Thickness of a film with (100) faces as a means of setting the ionisation energy of Al2O3 (C2/m)

The question addressed here is what thickness of a film with (100) faces gives Al2O3 (C2/m) an ionisation energy of 7.19 eV, within 0.01 eV. It is answered by a sequence of LDA calculations in VASP 6.6.1. Calculations are available only at the following settings: 5.7, 11.4, 17 and 22.7 Å.

The search begins at 22.7 Å, where the result is 7.02 eV. At the extreme setting used first, the value was too low. This leaves only the settings on one side to be tried. The run at 17 Å gives 7.07 eV.

The change went the right way but fell short of the target. The setting is therefore moved further, to 11.4 Å, where the result is 7.19 eV. This is close enough to the target of 7.19 eV to satisfy the tolerance. The search therefore ends, having required three runs.